### Pressure and the volume per atom of W4Si7Ge (Amm2)

The task is to locate the pressure for which the volume per atom of W4Si7Ge (Amm2) equals 13.41 Å³, with a tolerance of 0.02 Å³. All runs use r2SCAN in VASP. Because the runs were restricted to 0, 2, 4 and 8 GPa, intermediate settings are not considered here.

A first calculation is made at 0 GPa and gives 13.63 Å³. As the result is too high and pressure lowers the volume per atom, the search moves to 2 GPa. That run gives 13.51 Å³. A linear estimate based on the last two results gives about 3.7 GPa. At 4 GPa, the nearest available setting, the value is 13.40 Å³. That value is acceptable, and the search is complete.

Listed in the table that follows are all of the runs discussed above, from first to last.

```
pressure (GPa)  volume per atom (Å³)
0                              13.63
2                              13.51
4                              13.40
```